Search among crystals of four elements for a given mean nearest-neighbour distance

Aim: to find which of 16 crystals of four elements has a mean nearest-neighbour distance of 2.0827 Å, within 0.0400 Å. The mean nearest-neighbour distance is calculated with SevenNet-0+D3(BJ) in SevenNet 0.13.0, one candidate at a time.

Known mean atomic mass of the candidates:

```
candidate    structure  mean atomic mass (u)
Al6Sb3As2P        P31m                 59.00
Sr6SnPbO2       P4/mmm                 88.36
Ba3Zr2HfO9      P4/mmm                 61.13
Mg2Zn2CdO5         R3m                 37.18
Ba2ZrTiO6         Pmm2                 50.97
Mg2CdSnO4           Pm                 42.97
InSbTe2S           R3m                104.77
Ba2HfTiO6       P4/mmm                 59.70
Ga2In2TeSe3       P3m1                 91.70
CuBSeS             P-4                 46.35
HfTiN2Cl2       P2_1/m                 54.21
Li4GeS3O        Cmc2_1                 23.62
Li6PClO5         F-43m                 14.47
KLiNb2O6            R3                 32.78
Zr2SiGeO8         Imm2                 34.26
ZrTiSe2S2         P3m1                 60.19
```

Earlier work on crystals of four elements shows that a higher mean atomic mass is mostly found together with a larger mean nearest-neighbour distance, and this is used to direct the search.

1. First to be calculated is Sr6SnPbO2, with 2.7773 Å.
2. Since the value lies above the target, KLiNb2O6 is chosen for its lower mean atomic mass of 32.78 u. Its result is 1.9988 Å.
3. Joining the two latest results by a straight line places the target near a mean atomic mass of 38.77 u. Mg2Zn2CdO5, with 37.18 u, is the nearest remaining candidate and yields 1.9990 Å.
4. This is too low, so a crystal with a higher mean atomic mass is taken next: Mg2CdSnO4, with 42.97 u. It gives 2.0896 Å.

This is the crystal that was sought, and the search ends.